My question here is which of 10 crystals that contain aluminium reaches a volume per atom of 12.85 Å³, with a tolerance of 0.20 Å³. I answered it by calculating candidates one after another with PBEsol in the unnamed code. For each candidate the mean atomic mass is already known. It is listed in the following table.

| candidate | mean atomic mass (u) |
|---|---|
| Sr2NbAlO6 (Fm-3m) | 39.11 |
| AlGaPN (R3m) | 35.42 |
| BaAl2AuGe (I4mm) | 92.18 |
| AlCo (P2_13) | 42.96 |
| Ta2Al5Ru (P4/mmm) | 74.73 |
| V3Al2WC2 (P3m1) | 51.83 |
| TaAlO4 (P-4m2) | 45.32 |
| TiAl2Ag (P3m1) | 52.43 |
| Al3CoRu2 (Cmmm) | 57.00 |
| Zr3Al3PdIr2 (P-62m) | 93.94 |

Earlier results for crystals that contain aluminium show that those with a higher mean atomic mass mostly have a larger volume per atom. I use this to guide the choice of the next candidate.

The search starts with AlCo. Its volume per atom is 11.74 Å³. As the value is too low, I went on to V3Al2WC2, whose mean atomic mass of 51.83 u is higher. The calculation gives 12.06 Å³. From the last two results, a linear estimate gives a mean atomic mass of about 73.73 u for the target. The candidate left with the closest mean atomic mass is Ta2Al5Ru (74.73 u), and it gives 15.41 Å³. A straight line through the last two results puts the target at a mean atomic mass of about 57.23 u. Of the remaining candidates, Al3CoRu2 comes nearest, at 57.00 u, and it gives 12.62 Å³. In all, I made four runs in this search. On the evidence of those runs and of the rule by which candidates were chosen, the crystal I was seeking should have a mean atomic mass between 57.00 u and 74.73 u, but no candidate left untried lies in that interval. The closest value among my results was 12.62 Å³, obtained for Al3CoRu2.